The task is to find which of 9 single layers has an effective electron mass of 0.465 mₑ, within 0.020 mₑ. The effective electron mass is calculated for one candidate at a time, with r2SCAN in VASP. The calculations use crystal structures that had already been relaxed with another method, r2SCAN+rVV10. Earlier calculations provide the band gap for each of the candidates, which we collect in the table below.

```
candidate	band gap (eV)
CrClO	1.6
MoTeSe	1.4
GeSnSb4Te8	0.6
WMoTe4	1.2
Ge2Sb4Te5Se3	0.8
SnBiSbTe4	0.9
CdH2O2	2.9
MoTe4Br	1.3
Tl2O	1.2
```

Within single layers, those with a larger band gap have in earlier results mostly shown a larger effective electron mass, so the band gap serves as a guide when choosing among the candidates.

1. Beginning with GeSnSb4Te8, we find an effective electron mass of 0.098 mₑ.
2. Since the result is below the target, we turn to a crystal with a larger band gap, namely MoTe4Br (1.3 eV). It gives 0.471 mₑ.

The search is thus finished after two runs, since this crystal is the one we set out to find.